LiGaO2 (Pna2_1): adjusting share of O replaced by S to reach a target lattice parameter a

Target: a lattice parameter a of 5.3909 Å for LiGaO2 (Pna2_1), with a tolerance of 0.0400 Å. The setting to vary is the share of O replaced by S, and the calculations use PBEsol in VASP 6.6.1. We can only run the calculations at 0, 25, 75 and 100 %.

The search opens with a run at 25 %, which gives 5.5083 Å. That is too high. One run does not show which way to go, so a second run follows at 100 %. It gives 6.5009 Å. This moved away from the target. We switch to the other side and run at 0 %, which gives 5.4009 Å. The value lies within the tolerance of the target, so no further runs are needed.